Among 12 crystals that contain magnesium, we seek one whose bulk modulus equals 55 GPa within 4 GPa, evaluating the candidates one after another with SevenNet-l3i5 in SevenNet 0.13.0. The mean nearest-neighbour distance of each candidate is known from earlier calculations and is listed in the following table.

\begin{tabular}{lr}
\hline
candidate & mean nearest-neighbour distance (Å) \\
\hline
Mg4ZrSiO8 (C2/m) & 1.92 \\
MgZn3F8 (Immm) & 2.04 \\
Mg2ZnSnO4 (Cmmm) & 2.21 \\
Mg4MnS5 (P3m1) & 2.45 \\
MgZnCdO3 (Cm) & 2.03 \\
Mg2Al3GaO8 (R-3m) & 1.95 \\
MgBePb2As4 (I-4) & 2.44 \\
LiMg2In2Ni3 (P-4m2) & 2.69 \\
Li4Mg2SnPb (R-3m) & 2.89 \\
Mg14AgSb (P-6m2) & 3.11 \\
SrMgHfTiO6 (Pmm2) & 2.00 \\
Mg2Cd2SeS3 (P3m1) & 2.53 \\
\hline
\end{tabular}

For crystals that contain magnesium, earlier results indicate that the bulk modulus is mostly lower where the mean nearest-neighbour distance is larger, and the search made use of this. The first candidate is Mg2Cd2SeS3, whose bulk modulus comes out as 50 GPa. Since the result lies below the target, we turn to a crystal with a smaller mean nearest-neighbour distance, namely Mg4MnS5 (2.45 Å), which yields 57 GPa. This is the crystal that was sought, and the search ends here.